# A search among sheets that contain selenium for a given minimum direct gap

Which of 10 sheets that contain selenium has a minimum direct gap of 0.89 eV, within 0.05 eV? The minimum direct gap is calculated for one candidate at a time with PBE+D3(BJ) in GPAW 26.7.0.

The mean nearest-neighbour distance of each candidate is known from earlier calculations. The table lists it.

| candidate | form | mean nearest-neighbour distance (Å) |
|---|---|---|
| SbAsTeSe2 | turned 180°, Se over As | 2.770 |
| BiAsTeSe2 | parallel, Te over Bi | 2.830 |
| Bi2TeSe2 | turned 180°, Se over Bi | 2.941 |
| WTeSe | parallel, Te over a hollow | 2.603 |
| Mo2TeSe2S | single layer | 2.493 |
| W4Se3S5 | single layer | 2.440 |
| ZrTeSe | single layer | 2.750 |
| WSe2 | 5 layers | 2.535 |
| Ga2SeS | parallel, S over Se | 2.419 |
| In2Sb2Te3Se3 | 2 layers | 2.817 |

In sheets that contain selenium, mean nearest-neighbour distance and minimum direct gap mostly move in opposite directions, according to earlier results. So a larger mean nearest-neighbour distance points to a smaller minimum direct gap. This guides the choice. The search starts with Mo2TeSe2S, whose minimum direct gap is 1.39 eV. That is too high. The next candidate has a larger mean nearest-neighbour distance. It is ZrTeSe, at 2.750 Å, and it gives 0.63 eV. A linear estimate from the last two results gives a mean nearest-neighbour distance of about 2.662 Å. The nearest remaining candidate is WTeSe, with 2.603 Å. Its result is 1.02 eV. The search ends without a match. The results so far and the rule behind the search put the wanted mean nearest-neighbour distance between 2.603 Å and 2.750 Å. No untried candidate falls in that range. The closest result was for WTeSe, at 1.02 eV.